**Which of the films that contain cobalt has the wanted density of states near the Fermi level**

Which of 12 films that contain cobalt has a density of states near the Fermi level of 0.946 states/eV per atom, within 0.020 states/eV per atom? The density of states near the Fermi level is calculated with PBEsol in VASP, one candidate at a time.

The table below lists the mean nearest-neighbour distance of every candidate, taken from earlier calculations.

```
candidate	crystal structure	film	mean nearest-neighbour distance (Å)
CoW(11-20)	WC type	8.1 Å	2.465
AlCo2Si2(11-20)	P-3m1	3.9 Å	2.304
Co2Cu(11-20)	CdI2 type	4.9 Å	2.349
CoRh(001)	C2/m	8.6 Å	2.492
LaCo2As2(101)	I4/mmm	3.7 Å	2.366
CoNi2(100)	C2/m	12.0 Å	2.418
FeCo2(0001)	P-3m1	12.1 Å	2.453
Co4Ni(100)	C2/m	10.6 Å	2.392
Al3Co5Pt2(110)	–	10 Å, Pt at the surface	2.447
CoNiPd(110)	I4mm	9.2 Å	2.418
CoSe(10-10)	NiAs type	9.2 Å	2.352
FeCoB(010)	Ima2	5.0 Å	1.988
```

Earlier results for films that contain cobalt show that those with a larger mean nearest-neighbour distance mostly have a higher density of states near the Fermi level. This guides the choice.

First, Al3Co5Pt2(110) is calculated. The result is 0.978 states/eV per atom. The result is above the target. We therefore turn to a crystal with a smaller mean nearest-neighbour distance, namely CoNi2(100) (2.418 Å), and obtain 1.366 states/eV per atom. The result for CoNi2(100) moved away from the target, against the rule of thumb, so the mean nearest-neighbour distance is not all that counts. The search continues. Since the value is too high, we choose AlCo2Si2(11-20), whose mean nearest-neighbour distance is smaller, at 2.304 Å. Its result is 0.657 states/eV per atom. A linear estimate based on the last two results points to a mean nearest-neighbour distance of about 2.350 Å. We take Co2Cu(11-20), whose mean nearest-neighbour distance of 2.349 Å is closest among those left, and get 0.941 states/eV per atom. Its value matches the target of 0.946 states/eV per atom within the tolerance, and the search stops after four runs.